For SiPbN2 (P3m1), which biaxial strain in the (0001) plane gives a minimum direct gap of 1.935 eV, within 0.007 eV? I find out by running HSE06@PBE calculations in GPAW. The crystal structures come from an earlier relaxation with PBE+D3(BJ). You can choose among -1, -0.5, 0, +0.5 and +1 %, since these are the settings at which runs can be done.

I start at 0 % and get 1.904 eV. Since the result is too low and one run shows no direction, I add a run at +0.5 %. It gives 1.938 eV. Close enough: the search finishes here, after two runs in total. Exactly 1.935 eV would lie at about +0.456 %, interpolating between the runs.